Searching crystals that contain zirconium for a target minimum direct gap

Which of 14 crystals that contain zirconium has a minimum direct gap of 0.82 eV, within 0.07 eV? The minimum direct gap is calculated for one candidate at a time. The calculations use r2SCAN+rVV10 in VASP 6.6.1. The geometries were not relaxed in this step. They had been relaxed with PBE+D3(BJ) before. For each candidate, the mean atomic mass is known in advance. It is shown below.

```
candidate,structure,mean atomic mass (u)
ZrTiO4,P-3m1,34
Zr5Se8S2,P-3m1,77
ZrHf2Se2S4,P3m1,82
Zr3Se2S4,C2/m,62
ZrSe2,P4_2/nmc,83
ZrHf2S6,P-3m1,71
ZrHf3Se8,P-3m1,105
ZrPtSe2S2,Pm,85
ZrHf2SnS8,P2/m,69
ZrHfTi2O8,Pmm2,41
ZrS2,CdI2 type,52
ZrSnSe2S2,P3m1,72
Zr2Se3S,P3m1,75
ZrHf3Se2S6,Pm,81
```

Among crystals that contain zirconium, a higher mean atomic mass mostly goes with a smaller minimum direct gap. Earlier results show this. We use it to pick the next candidate.

First comes ZrHf3Se8. Its result is 0.66 eV. That is too low. So the next crystal should have a lower mean atomic mass. The choice is ZrPtSe2S2, with a mean atomic mass of 85 u. It gives 0.82 eV. This crystal meets the target of 0.82 eV. The search is complete.